## The strain along [001] under uniaxial stress at which LiGaO2 (P4/mmm) reaches a given volume per atom

The runs below search for the strain along [001] under uniaxial stress that gives LiGaO2 (P4/mmm) a volume per atom of 8.641 Å³, allowing 0.006 Å³ either way. They were done with PBE in VASP. Calculations exist at -3, -2, -1 and 0 %. Settings in between were not run.

The first run, at −3 %, gives 8.565 Å³. We know that stretching a crystal usually gives it more volume. With the value so far too low, the next run is placed at −1 %. It gives 8.642 Å³. Since this falls within the tolerance, the search is complete.